The target is a band gap of 2.6 eV within 0.1 eV. Candidates are 10 crystals that contain antimony, calculated successively with r2SCAN in VASP. The calculations use structures previously relaxed with PBEsol.

Known values of mean atomic mass for all candidates are given below.

```
candidate,structure,mean atomic mass (u)
Ga4SbN3,Amm2,55.33
In4BSb2P3,R3m,80.65
Al5InSb6,P3m1,81.69
In5Sb4As,R3m,113.61
K3Na3Sb2O8,P2,34.86
AlIn3Sb2As2,Pm,95.60
AlIn6Sb5As2,R3m,105.32
TaSbO5,Amm2,54.67
Sb2PIO,P4/nmm,83.48
B3SbP2,Imm2,36.02
```

Earlier results for crystals that contain antimony show that a higher mean atomic mass mostly goes with a smaller band gap, which guides the choice. The first candidate, In5Sb4As, gives 0.0 eV. Too low. A lower mean atomic mass is needed, so K3Na3Sb2O8 (mean atomic mass 34.86 u) is calculated, giving 2.6 eV. This crystal meets the target of 2.6 eV, ending the search after two runs.